Question: at which biaxial strain in the (100) plane does the density of AlGa5In2N8 (Cm) reach 5.701 g/cm³, within 0.020 g/cm³? Calculations with PBE in SIESTA answer it. We can run at 0, +1.5, +3 and +4.5 % only.

The search starts at +4.5 %, which gives 5.471 g/cm³.

Because stretching a crystal usually lowers its density, a value that is too low points to +1.5 % as the next setting. It gives 5.708 g/cm³.

With this result inside the tolerance, the search is complete.